### Work function across films that contain zinc: finding a suitable candidate

Using r2SCAN in the unnamed code, we calculate the work function of 14 films that contain zinc one by one until we find a value within 0.060 eV of 4.897 eV.

The mean nearest-neighbour distances of the candidates, known from earlier calculations, are as follows:

| candidate | crystal structure | film | mean nearest-neighbour distance (Å) |
|---|---|---|---|
| Zn2Co3Pt15(111) | – | 11 Å, Zn at the surface | 2.6890 |
| LaMg2Zn2(100) | I4/mmm | 8.6 Å | 2.7301 |
| Sr3Zn3Au11Pd4(100) | – | 11 Å, Pd at the surface | 2.7368 |
| SrZn2Ag(110) | P4/mmm | 4.9 Å | 2.8136 |
| Zn2CdCu2AgPt2(110) | – | 9 Å, Cd at the surface | 2.5947 |
| Zn2InTe3(001) | – | 9 Å, Zn at the surface | 2.8166 |
| ZnCuAgPt(110) | – | 9 Å, Ag at the surface | 2.5959 |
| Mg3ZnIn2(010) | P-62m | 19.9 Å | 2.9626 |
| ZnNiSe2(11-20) | R-3m | 5.4 Å | 2.4331 |
| Mg2ZnCdO4(010) | Amm2 | 4.0 Å | 1.9181 |
| Zn2AuPd(110) | Heusler | 4.4 Å | 2.6648 |
| Zn3Ru(100) | I4/mmm | 5.6 Å | 2.5738 |
| Hf4ZnCuPt2(110) | – | 9 Å, Zn at the surface | 2.7660 |
| Zn2Al21Ag5(11-20) | – | 10 Å, Zn at the surface | 2.7211 |

Among films that contain zinc, a larger mean nearest-neighbour distance has mostly gone with a smaller work function in earlier results, and this guides which candidate to try next.

1. Run 1: Zn3Ru(100), giving 4.496 eV.
2. The result falls short, so we pick ZnNiSe2(11-20), with a smaller mean nearest-neighbour distance of 2.4331 Å. Its result is 4.771 eV.
3. Too low. We move to a crystal with a smaller mean nearest-neighbour distance, namely Mg2ZnCdO4(010) (1.9181 Å), which gives 4.874 eV.

This crystal falls within the tolerance of the target, so the search ends with it.